# Young's modulus of ZrGeO4 (I4_1/a) as a function of pressure

At which pressure does the Young's modulus of ZrGeO4 (I4_1/a) reach 255.44 GPa, within 1.00 GPa? Calculations with PBEsol in VASP 6.6.1 answer this. The data set covers 0, 5, 10 and 15 GPa and no other settings.

Run 1 is at 10 GPa. The result is 264.92 GPa. This is too high. One run does not show which way to go, so a second run is made at 15 GPa. It gives 271.27 GPa.

The last step led away from the target. We turn back and run at 0 GPa. This gives 243.00 GPa. A straight line through the last two runs reaches the target at about 6.6 GPa. The nearest available setting is 5 GPa. It gives 255.74 GPa. This is close enough to 255.44 GPa. The search is complete.

All runs from this search are listed below in the order they were made.

\begin{tabular}{lr}
\hline
pressure (GPa) & Young's modulus (GPa) \\
\hline
10 & 264.92 \\
15 & 271.27 \\
0 & 243.00 \\
5 & 255.74 \\
\hline
\end{tabular}